This section finds the share of Mo replaced by Re giving Mo2SbS2 (P2_1/m) a Debye temperature of 325.4 K, within 3.0 K, using MACE-MPA-0 calculations in MACE 0.3.16. No runs are provided outside the set 25, 50, 75 and 100 %.

The search starts at 50 %, which gives 303.3 K. The result is too low. A second point at 100 % is needed to establish the direction. It gives 265.6 K. A linear estimate based on the last two runs gives 21 %. The closest available setting is 25 %. It yields 323.9 K. This value meets the target within the tolerance, and the search is finished after three runs.